### Biaxial strain in the (0001) plane as a handle on the density of Ga8TeSe7 (P3m1)

Which biaxial strain in the (0001) plane gives Ga8TeSe7 (P3m1) a density of 5.23 g/cm³, within 0.01 g/cm³? Calculations with PET-OMat-S+D3(BJ) in UPET 0.3.1 will tell us. The runs available to us cover -2.4, -1.6, -0.8 and 0 %, and nothing in between.

At 0 %, the first calculation comes out at 5.10 g/cm³. With the value too low, and given that stretching a crystal usually lowers its density, the next setting to try is −0.8 %. It gives 5.16 g/cm³.

A linear estimate from the last two runs points to about −1.73 %. Taking the nearest available setting, −1.6 %, we get 5.22 g/cm³. Here the result is inside the tolerance, and the search is done after three runs.

All the runs just described are collected below, in the order they were carried out.

| strain (%) | density (g/cm³) |
|---|---|
| 0 | 5.10 |
| −0.8 | 5.16 |
| −1.6 | 5.22 |